**Adjustment of biaxial strain in the (11-20) plane toward a set in-plane stress for CsGeI3 (R3m)**

The in-plane stress of CsGeI3 (R3m) was to be brought to -0.16 GPa, within 0.03 GPa, by choosing the biaxial strain in the (11-20) plane. Each run used PBEsol in the unnamed code. Runs were possible only at -1, -0.5, +0.5 and +1 %.

At +0.5 %, the first run gave 0.13 GPa. The last value came out too high. As more stretching needs more tensile stress, the appropriate side was clear, and -0.5 % produced -0.14 GPa. This was within the tolerance, and the search for -0.16 GPa ended after two runs.